Crystals of space group Pmm2: a search by mean nearest-neighbour distance

Our task is to find, among 12 crystals of space group Pmm2, a crystal whose mean nearest-neighbour distance is 2.1403 Å, within 0.0200 Å. We use PBEsol in Quantum ESPRESSO 7.5 and calculate one candidate after another.

The table below lists the mean atomic mass of each candidate, which we already know.

| candidate | mean atomic mass (u) |
|---|---|
| NbCrW2C4 | 70 |
| ZrTa3Nb2Sn2 | 132 |
| LiBTeSe | 56 |
| InBAsN | 54 |
| HfTi2MoSi4 | 60 |
| VWN2 | 66 |
| InAgAu2 | 154 |
| Al3BAs2P2 | 38 |
| GaTlAsP | 95 |
| SiGe | 50 |
| BaCaZr2O6 | 46 |
| Al3Ga3Sb4As2 | 77 |

Earlier results tell us something useful about crystals of space group Pmm2: when the mean atomic mass is higher, the mean nearest-neighbour distance is mostly larger as well. This guides which candidate we pick.

We begin with GaTlAsP, and the result is 2.4667 Å. We are above the target, which points to a lower mean atomic mass. The next candidate is InBAsN, with a mean atomic mass of 54 u, and it gives 1.8936 Å. A straight line through the last two results puts the target at a mean atomic mass of about 72 u. Of the crystals left, NbCrW2C4 comes nearest, with 70 u, and it gives 2.1339 Å. This is the one we were after, with the target of 2.1403 Å met, and the search ends after three runs.